The aim is to find the biaxial strain in the (001) plane that brings the volume per atom of Si11Sn (C222) to 16.217 Å³, to within 0.030 Å³. Calculations use PBEsol in VASP. The available settings are -1.5, -0.75, 0, +0.75 and +1.5 %, and runs are limited to these.

A first run at 0 % returns 16.038 Å³. So far the result is too low. Given that stretching a crystal usually gives it more volume, +1.5 % is the natural next step, and it gives 16.344 Å³.

From a straight line through the two latest results, the target should lie near +0.88 %. The closest setting, +0.75 %, gives 16.213 Å³. This lies within the tolerance of the target, so the search ends after three runs.